Calculations with PBEsol in VASP 6.6.1 are made one candidate at a time to find which of 17 crystals of space group F-43m that contain nitrogen has an effective electron mass of 0.16 mₑ, within 0.01 mₑ. For each candidate, the minimum direct gap from previous calculations is given in the table below.

```
candidate  minimum direct gap (eV)
Zr5SiN8                       0.86
TiSn5N8                       1.08
Si4GePbN8                     1.95
Si5GeN8                       3.47
Si5SnN8                       3.39
Si5PbN8                       2.38
HfSi4GeN8                     3.19
SiGe5N8                       1.91
Si5CN8                        1.98
HfSn5N8                       0.79
ZrSi4GeN8                     3.14
GeSn5N8                       0.37
Hf5GeN8                       0.76
ZrSn5N8                       0.75
Hf5SiN8                       1.10
HfSi5N8                       3.38
ZrSi5N8                       3.42
```

Earlier results for crystals of space group F-43m that contain nitrogen show that a larger minimum direct gap mostly comes with a larger effective electron mass. This trend guides the choice of candidates.

The search starts with HfSn5N8, which gives 0.13 mₑ. This is below the target, so the next candidate has a larger minimum direct gap: TiSn5N8, with a minimum direct gap of 1.08 eV. It gives 0.16 mₑ. The result agrees with the target of 0.16 mₑ within the tolerance. The search ends with this crystal.